### Screening single layers for effective hole mass

Which of 13 single layers has an effective hole mass of 1.158 mₑ, to within 0.050 mₑ? The effective hole mass is obtained candidate by candidate from r2SCAN calculations in VASP 6.6.1. The calculations start from structures that had already been relaxed with r2SCAN+rVV10. The band gap of every candidate is known from earlier calculations and is given in the following table.

```
candidate     band gap (eV)
GeSnS3                  2.2
CrClO                   1.6
CrCl3                   2.5
SnBiSbTe4               0.9
Tl2O                    1.2
GeSnSb4Te8              0.6
Ge2Sb4Te5Se3            0.8
WMoO6                   1.5
MoTeSe                  1.4
MoTe4Br                 1.3
WMoTe4                  1.2
BN                      5.2
NiH2O2                  1.8
```

Earlier calculations on single layers indicate that band gap and effective hole mass mostly rise together: a larger band gap usually accompanies a larger effective hole mass. The candidates are chosen accordingly.

The initial calculation, for WMoTe4, yields 0.497 mₑ.

A result below the target calls for a crystal with a larger band gap. The next candidate, GeSnS3 (2.2 eV), gives 1.634 mₑ.

Following a straight line through the two most recent results leads to a band gap near 1.8 eV. The next candidate is therefore NiH2O2, at 1.8 eV, giving 1.158 mₑ.

This crystal is therefore the one sought, and the search ends.